# Finding the biaxial strain in the (0001) plane at which NbSi5C6 (P3m1) reaches a target strain normal to the plane

We look for the biaxial strain in the (0001) plane that brings the strain normal to the plane of NbSi5C6 (P3m1) to 0.3 % (tolerance 0.1 %), using PET-OMat-S in UPET. Runs are possible only at -1.6, -0.8, +0.8 and +1.6 %.

The first try uses +0.8 % and yields -0.3 %.

The value so far is too low. Since a crystal that is stretched in a plane usually gets thinner across it, the next run uses -1.6 %. It gives 0.5 %.

By a straight line through the two latest runs, the target falls at about -1.00 %. The closest setting, -0.8 %, yields 0.2 %.

The result is close enough to the target of 0.3 %. The search stops here.